**Locating a desired work function among films with (100) faces**

Among 10 films with (100) faces, one with a work function of 4.55 eV, within 0.04 eV, was sought by calculating candidates in sequence with GPAW and PBE.

For each candidate, the mean nearest-neighbour distance was already available from earlier calculations. These values are as follows.

```
candidate,crystal structure,film,mean nearest-neighbour distance (Å)
Co2Cu4Ag(100),C2/m,5.3 Å,2.4750
Al4CuIr(100),I422,12.2 Å,2.5120
Ta6Al2Ga7(100),–,"10 Å, Al at the surface",2.7178
Zr3Si2(100),–,"11 Å, Si at the surface",2.6355
NbAs2(100),C2/m,16.4 Å,2.6340
NiPdGe2(100),Pmn2_1,3.6 Å,2.4756
MnGaGe(100),P4/nmm,7.9 Å,2.5051
Fe2As(100),P4/nmm,5.5 Å,2.4499
NbVO4(100),Imm2,8.0 Å,1.8526
BaPd2As2(100),I4/mmm,9.0 Å,2.6685
```

Earlier results show a tendency among films with (100) faces: a larger mean nearest-neighbour distance mostly goes with a smaller work function. This served as a guide for the choice. I began with Ta6Al2Ga7(100), which gave 4.11 eV. This is too low, so I turned to a crystal with a smaller mean nearest-neighbour distance: Co2Cu4Ag(100), whose mean nearest-neighbour distance is 2.4750 Å. It gave 4.65 eV. A straight line through the last two results put the target at a mean nearest-neighbour distance of about 2.5200 Å. Of the remaining candidates, Al4CuIr(100) came nearest (2.5120 Å) and gave 4.25 eV. The value was too low. NiPdGe2(100) has a smaller mean nearest-neighbour distance (2.4756 Å) and gave 4.79 eV. This is too high, so I turned to a crystal with a larger mean nearest-neighbour distance: MnGaGe(100), whose mean nearest-neighbour distance is 2.5051 Å. It gave 4.53 eV. This crystal is the one that was sought, and the search ended after five runs.